### A search over crystals that contain oxygen for a chosen Debye temperature

Our goal is a crystal with a Debye temperature of 305.22 K, within 10.00 K, among 11 crystals that contain oxygen. With PBEsol in the unnamed code, we calculate one candidate at a time until we find one. Earlier calculations already give the volume per atom for each candidate, as listed in the following table.

| candidate | structure | volume per atom (Å³) |
|---|---|---|
| HfO2 | P2_1/c | 11.42 |
| Ba3Sc2O6 | I4/mmm | 16.34 |
| YAlO3 | Imma | 10.07 |
| BaCaTi2O6 | Fm-3m | 11.96 |
| LaAl2SbO6 | P4/mmm | 10.52 |
| BaTiO3 | cubic perovskite | 12.51 |
| NbInO4 | I-4m2 | 13.90 |
| GeO2 | P3_221 | 13.64 |
| Ti3Mo3C2O4 | P-3m1 | 10.08 |
| Ni3SeO6 | R3 | 9.58 |
| Ca2SnO4 | P2_1/c | 15.07 |

We can guide the search with a trend seen in earlier results for crystals that contain oxygen: where the volume per atom is larger, the Debye temperature is mostly lower.

1. As a first candidate we take HfO2, which gives 462.55 K.
2. Because the value is above the target, we look for a larger volume per atom and take GeO2 (13.64 Å³). Its result is 329.38 K.
3. From the last two results, a linear estimate gives a volume per atom of roughly 14.04 Å³. Among the candidates left, NbInO4 is nearest with 13.90 Å³. The result is 370.25 K.
4. Contrary to the rule of thumb, NbInO4 takes us further from the target. Clearly the volume per atom does not decide everything, and the search goes on. Since we are above the target, the next candidate should have a larger volume per atom. We choose Ca2SnO4, whose volume per atom is 15.07 Å³, and get 309.91 K.

This is the crystal we wanted, found after four runs.